For SnO2 (rutile) I wanted the biaxial strain in the (001) plane at which the band gap reaches 2.45 eV, within 0.02 eV. I searched for it with HSE06@PBE calculations in GPAW 26.7.0. Before these calculations, the crystal structures were relaxed with PBEsol. The settings are limited to 0, +1.5, +3 and +4.5 %, so any run has to use one of them.

My first run was at 0 %. It gave 2.73 eV.

The first run, made at the limit of the available settings, produced a value that was too high. All remaining candidates therefore lay on one side of it, and of these I took +3 %, which gave 2.44 eV.

Since this lies within the tolerance, no further runs were needed. The search took two runs in total.